### Determination of the pressure that yields a target volume per atom in YTaO4 (P-4m2)

This study seeks the pressure that brings the volume per atom of YTaO4 (P-4m2) to 10.960 Å³, within 0.030 Å³, by means of AM05 calculations with SIESTA. Calculations could be carried out only at 0, 3, 6 and 12 GPa.

The first run, at 0 GPa, gives 11.300 Å³. The current value is too high. As pressure lowers the volume per atom, the appropriate next setting is 3 GPa, for which the calculation returned 11.115 Å³. From a linear estimate through the last two points, the target is expected near 5.5 GPa. We therefore run at 6 GPa, the closest available setting, and obtain 10.958 Å³. The result agrees with the target of 10.960 Å³ within the tolerance, which concludes the search.

The runs described above are listed below in the order in which they were carried out.

```
pressure (GPa)  volume per atom (Å³)
0                             11.300
3                             11.115
6                             10.958
```